Finding the biaxial strain in the (11-20) plane at which ZrCo6Ge6 (P6/mmm) reaches a target mean nearest-neighbour distance

The question here is at which biaxial strain in the (11-20) plane the mean nearest-neighbour distance of ZrCo6Ge6 (P6/mmm) reaches 2.417 Å, within 0.003 Å. Calculations with LDA in Quantum ESPRESSO are used to answer it. Within this work, runs are possible at -1.6, -0.8, 0, +0.8 and +1.6 % and at no other settings.

First, 0 % is tried, giving 2.405 Å.

It is known that stretching a crystal usually moves its atoms apart. With the present value too low, the next run therefore uses +0.8 %, which yields 2.419 Å.

Here the tolerance is met, and the search stops after two runs in total.